# Films with (001) faces that contain fluorine with a prescribed surface energy

Among 13 films with (001) faces that contain fluorine, we look for one with a surface energy of 0.300 J/m², to within 0.030 J/m². Candidates are calculated one after another with PBEsol in Quantum ESPRESSO.

From earlier calculations, the mean nearest-neighbour distance of every candidate is known. The values are:

\begin{tabular}{lrrr}
\hline
candidate & crystal structure & film & mean nearest-neighbour distance (Å) \\
\hline
FeF2(001) & rutile & 7.1 Å & 1.936 \\
NaMgF3(001) & Pnma & 10.7 Å & 2.025 \\
NaF(001) & rock salt & 11.6 Å & 2.317 \\
CaF2(001) & Pnma & 3.5 Å & 2.219 \\
NaZnF3(001) & Pnma & 10.8 Å & 2.052 \\
PdF2(001) & rutile & 6.9 Å & 2.015 \\
CrF2(001) & P2\_1/c & 7.1 Å & 1.965 \\
VF2(001) & rutile & 8.1 Å & 2.010 \\
KF(001) & rock salt & 15.9 Å & 2.632 \\
Li4NF(001) & I4\_1/a & 9.8 Å & 1.897 \\
K2MnF4(001) & I4/mmm & 6.6 Å & 2.288 \\
CsReN2F2(001) & C2/c & 9.2 Å & 1.989 \\
MnF2(001) & rutile & 9.9 Å & 2.022 \\
\hline
\end{tabular}

Earlier results for films with (001) faces that contain fluorine show that those with a larger mean nearest-neighbour distance mostly have a lower surface energy. This guides the choice of the next candidate.

We start with PdF2(001). The result is 0.623 J/m².

The last result is too high, so the next candidate has a larger mean nearest-neighbour distance: CaF2(001), with 2.219 Å. It gives 0.301 J/m².

The result is within the tolerance, so this is the crystal that was looked for.